Among 8 crystals that contain magnesium, one with a basal-plane lattice thermal conductivity at 300 K of 5.32 W/(m K), within 0.70 W/(m K), is sought. Candidates are calculated one at a time with PET-OMat-S in UPET 0.3.1. Each candidate's transverse speed of sound is known from earlier calculations and appears in the following table.

| candidate | structure | transverse speed of sound (km/s) |
|---|---|---|
| MgCd2Te3 | I-4m2 | 1.60 |
| MgZn2Se2S | I-4m2 | 2.40 |
| MgAlInO4 | R3m | 3.77 |
| CaMg2Sb2 | P-3m1 | 2.54 |
| CaMg2P2 | P-3m1 | 4.19 |
| MgSiO3 | R-3 | 5.67 |
| MgSnO3 | R-3 | 3.68 |
| CaMg2As2 | P-3m1 | 3.25 |

The choice rests on earlier results for crystals that contain magnesium, in which a higher transverse speed of sound mostly comes with a higher basal-plane lattice thermal conductivity at 300 K.

CaMg2Sb2 comes first. Its basal-plane lattice thermal conductivity at 300 K is 4.35 W/(m K). That is too low, so a crystal with a higher transverse speed of sound comes next: CaMg2As2, with 3.25 km/s. It gives 5.67 W/(m K). This crystal is the one that was looked for, so the search ends here.